Of 15 films that contain silicon, the one whose electron affinity equals 3.04 eV to within 0.10 eV is to be identified. Calculations are done singly, with LDA using CP2K. Prior to these calculations, all structures had been relaxed using r2SCAN.

The table below lists the band gap of the candidates, taken from previous calculations.

```
candidate	crystal structure	film	band gap (eV)
CdSiSbN(11-20)	P3m1	9.8 Å	0.7
Cs2SiF6(110)	Fm-3m	12.5 Å	6.5
Si3Sn(100)	P2/m	22.8 Å, H-capped	0.3
TiSi3C4(11-20)	P3m1	7.8 Å	0.7
Si2Ge2Br(0001)	–	13 Å, H-capped, Br at the surface	0.4
Si2Ge2Cl(0001)	–	13 Å, H-capped, Cl at the surface	0.5
ZrSiC2(10-10)	P6_3mc	14.2 Å	0.2
Si3C(11-20)	P3m1	6.7 Å	0.2
Si3GeSn2(100)	Imm2	6.1 Å, H-capped	0.9
SiGe2(100)	Imma	7.9 Å, H-capped	1.3
Si4C(11-20)	R3m	3.5 Å	0.7
Si2Ge2H(0001)	–	13 Å, H-capped, H at the surface	0.7
SiC(10-10)	P6_3mc	5.3 Å, H-capped	3.2
SiGe(001)	C2/c	4.8 Å, H-capped	1.9
Si2Ge2F(0001)	–	13 Å, H-capped, F at the surface	0.5
```

For films that contain silicon, previous results indicate that the electron affinity is mostly smaller when the band gap is larger. This is used to order the candidates.

For Si3GeSn2(100), the first candidate, the calculation gave 3.64 eV. Too high. Following the rule of thumb, SiGe(001) was chosen next for its larger band gap of 1.9 eV, and it gave 3.00 eV. The result matches the target of 3.04 eV, so this is the crystal that was looked for. The search took two runs.